We have 14 crystals of space group P-6m2 that contain iron. We want one with a shear modulus of 73.43 GPa, give or take 2.00 GPa. Each candidate is calculated separately with MACE-MPA-0 in MACE. Earlier calculations already give the volume per atom for each candidate. The table shows them.

| candidate | volume per atom (Å³) |
|---|---|
| Mn3Fe3Sn2 | 14.4 |
| ZrFe6SiGe5 | 13.6 |
| MnFe2Co | 11.0 |
| Ti3Fe3Sn2 | 16.2 |
| VMnFe4 | 12.0 |
| Fe2SnPb | 18.9 |
| Fe4Sb2TeSe | 17.1 |
| TiMnFe4 | 12.2 |
| MnFe2Pd | 12.5 |
| MnFe2Pt | 12.7 |
| Fe2SbSe | 16.4 |
| Mn3Fe3GeSn | 13.0 |
| Y2Fe2Ni6CuPt | 14.6 |
| Fe2CoPt | 13.1 |

Among crystals of space group P-6m2 that contain iron, earlier results link the two properties. A larger volume per atom mostly comes with a lower shear modulus. That guides the next choice.

We calculate Fe4Sb2TeSe first and get 40.44 GPa. We fell short. So we pick Mn3Fe3GeSn, which has a smaller volume per atom of 13.0 Å³. The result is 48.89 GPa. That is too low. So we want a crystal whose volume per atom is smaller. We take VMnFe4, with a volume per atom of 12.0 Å³. It gives 74.62 GPa. This is close enough. VMnFe4 comes out at 74.62 GPa. In total we needed three runs.